## A target Fermi velocity in crystals that contain tantalum

So we have 11 crystals that contain tantalum to pick from. Target Fermi velocity: 3.77 ×10⁵ m/s, tolerance 0.10 ×10⁵ m/s. Calculations are PBE+SOC in FLEUR MaX-R8.1, one crystal at a time. One thing to know: the crystal structures came from an earlier relaxation with PBEsol.

We don't have to calculate the mean atomic mass. It's already known for every candidate:

| candidate | structure | mean atomic mass (u) |
|---|---|---|
| TaMoC2 | P-3m1 | 75.2 |
| TaMo3 | P4/mmm | 117.2 |
| TaAl3 | I4/mmm | 65.5 |
| TaW3 | P4/mmm | 183.1 |
| TaIr3 | Cu3Au type | 189.4 |
| TaPd3 | I4/mmm | 125.1 |
| TaRu3 | Cu3Au type | 121.0 |
| TaNbC2 | P-3m1 | 74.5 |
| TaAl | P-3m1 | 104.0 |
| TaAu | P4/mmm | 189.0 |
| TaCo3 | Cu3Au type | 89.4 |

In crystals that contain tantalum, earlier results link the two. A higher mean atomic mass mostly means a higher Fermi velocity. We let that steer the choice. Let's begin with TaAl3. We get 3.29 ×10⁵ m/s. That's below the target. We go for a higher mean atomic mass: TaMoC2, with 75.2 u. Result: 3.81 ×10⁵ m/s. That is close enough to 3.77 ×10⁵ m/s. We are done after two runs.